# Reaching a chosen minimum direct gap in Sr3Hf2SnO9 (P-3m1) by adjusting biaxial strain in the (0001) plane

For Sr3Hf2SnO9 (P-3m1), we search for the biaxial strain in the (0001) plane that yields a minimum direct gap of 4.58 eV, allowing a deviation of 0.02 eV. Each trial is a calculation with WC in SIESTA. The structures used here were not relaxed with the same method but had been relaxed beforehand with PBEsol. The calculations, however, can only be carried out at -1.6, -0.8, 0, +0.8 and +1.6 %, and at no other settings.

The search opens with a run at 0 %, and the result is 4.46 eV. So far the value is below the target. To learn which way to go, we make a second run at -0.8 %, and it returns 4.52 eV.

The linear estimate based on the two most recent runs is about -1.60 %. Since -1.6 % is the nearest setting available, we calculate there and find 4.57 eV. Since this is within the tolerance, no further runs are needed, and the search ends after three runs.